Our candidates are 14 films with (100) faces. The goal is an ionisation energy of 6.116 eV, within 0.070 eV. Each calculation uses PBE in Quantum ESPRESSO and covers one crystal. First, the mean nearest-neighbour distance of every candidate. Earlier calculations give these values:

```
candidate       crystal structure                   film  mean nearest-neighbour distance (Å)
Zn5Se3S2(100)               I-4m2                  6.0 Å                                 2.36
Zn5TeS4(100)                I-4m2                  4.0 Å                                 2.30
SrTiO3(100)                I4/mcm                  8.3 Å                                 2.01
BaCaZr2O6(100)               Imm2                  8.9 Å                                 2.12
AlGa2As2N(100)              I-4m2                  3.8 Å                                 2.17
LiAg3Cl4(100)                C2/m                 12.8 Å                                 2.53
Sc2GeTe4(100)               I-4m2                  5.9 Å                                 2.79
CdHgS2(100)                Pmn2_1                  4.2 Å                                 2.48
Hg5Te3Se2(100)                 C2                 15.4 Å                                 2.67
BaSn2PbO6(100)              I-42m                  8.8 Å                                 2.15
RbCuTe(100)                P4/nmm                  7.1 Å                                 2.88
KAlF4(100)                      –  7 Å, F at the surface                                 1.87
Al2InP3(100)               Cmc2_1                 12.0 Å                                 2.38
ZrO2(100)                I4_1/amd                  6.0 Å                                 2.01
```

Earlier results give us a rule of thumb for films with (100) faces. When the mean nearest-neighbour distance is larger, the ionisation energy is mostly lower. This guides which candidate we try.

We start with Zn5TeS4(100). The result is 5.087 eV. This is too low, so we go to a crystal with a smaller mean nearest-neighbour distance. That is SrTiO3(100), with 2.01 Å. Its result is 6.090 eV. So the search ends here, after two runs. This is the crystal we wanted.